Volume per atom of ScAl3N4 (Pm-3m) as a function of pressure

Task: find the pressure at which ScAl3N4 (Pm-3m) has a volume per atom of 9.22 Å³, give or take 0.02 Å³. Each run uses PW91 in VASP. Runs are only possible at 0, 4, 8 and 12 GPa.

A first calculation at 8 GPa gives 9.08 Å³.

So far the value is too low. Since pressure lowers the volume per atom, the search moves to 0 GPa. The result is 9.38 Å³.

A linear estimate from the last two points puts the target near 4.3 GPa. We run at 4 GPa, the closest setting on offer, and get 9.22 Å³.

That lies within the tolerance. The search is complete after three runs.